This study identifies, by calculation, the thickness of a film with (100) faces required for the electron affinity of Ag3PS4 (Pmn2_1) to equal 3.67 eV within 0.01 eV. All runs use PBE as implemented in CP2K 2026.2. The crystal structures had previously been relaxed with r2SCAN. No settings other than 3.8, 7.5, 11.3 and 15.1 Å were included in the calculations.

The search begins at 15.1 Å, where the value is 3.99 eV.
The starting setting lay at the end of the available range and produced a value that was too high. Only settings on one side are thus admissible, and 11.3 Å, tested next, gives 3.88 eV.
The last step went the right way but stopped short of the target, so 3.8 Å is tried next, returning 3.67 eV.
As this matches 3.67 eV within the tolerance, the procedure is complete after three runs.

All calculations are summarised in the following table, in chronological order.

| thickness (Å) | electron affinity (eV) |
|---|---|
| 15.1 | 3.99 |
| 11.3 | 3.88 |
| 3.8 | 3.67 |